The task is to find the pressure at which Ge3N4 (P31c) has a maximum zone-centre phonon frequency without LO shift of 877.1 cm⁻¹, to within 4.0 cm⁻¹, using calculations with PBEsol in the unnamed plane-wave code. Keep in mind that runs are available only at 0, 4, 8 and 16 GPa, so the answer has to be one of these values.

The first calculation, at 4 GPa, yields 898.4 cm⁻¹. This is too high, and from a single run we cannot tell which way to go, so we make a second run at 16 GPa. It gives 954.8 cm⁻¹.

If we draw a straight line through the two most recent results, it meets the target near -0.5 GPa. We therefore run at 0 GPa, the closest setting we can use, and get 875.7 cm⁻¹. Since the value now falls within the tolerance, no further runs are needed, and the search finishes after three runs.